The question addressed here is which of 11 crystals of space group C2 has a band gap of 6.06 eV, within 0.20 eV. The band gap is calculated with mBJ in VASP, one candidate at a time. Prior to these calculations, all structures were relaxed with PBE. The table below lists the candidates together with their mean atomic masses, which are already known.

```
candidate	mean atomic mass (u)
Sn3TeSeS	99.13
Al2Ag2TeSe3	79.28
Ti2GeO6	29.37
Hf2GeO6	58.40
Na4ZrCO6	24.27
LuScSi2O7	35.28
NaLiTaNbO6	39.98
Li4AlGa2InO8	27.31
In2CdTe2Se2	107.88
Si2GeSnO8	31.29
SiGeO4	27.45
```

The choice is guided by earlier results for crystals of space group C2, in which those with a higher mean atomic mass mostly have a smaller band gap. Starting with In2CdTe2Se2, the calculation gives a band gap of 1.50 eV. The result lies below the target. Moving to a lower mean atomic mass, the next candidate is NaLiTaNbO6, at 39.98 u, and it gives 4.74 eV. Since the value is too low, a candidate with a lower mean atomic mass follows, namely Na4ZrCO6 with 24.27 u. The calculation gives 6.09 eV. This crystal is therefore the one sought, and the search ends.